# Dependence of the minimum optical phonon frequency of ScTiN2 (P4/mmm) on pressure

The question addressed was at what pressure the minimum optical phonon frequency of ScTiN2 (P4/mmm) would be 287.2 cm⁻¹, with a tolerance of 1.0 cm⁻¹. It was answered by a series of PET-OMat-S calculations in UPET. No settings other than 0, 5, 10 and 15 GPa could be used for the runs.

The search began at 5 GPa, where the result was 279.7 cm⁻¹. Being too low, the result called for a second run, since one run alone did not indicate the direction. At 10 GPa, the value was 286.9 cm⁻¹. This value satisfied the tolerance set for the target, and the search finished after two runs in total.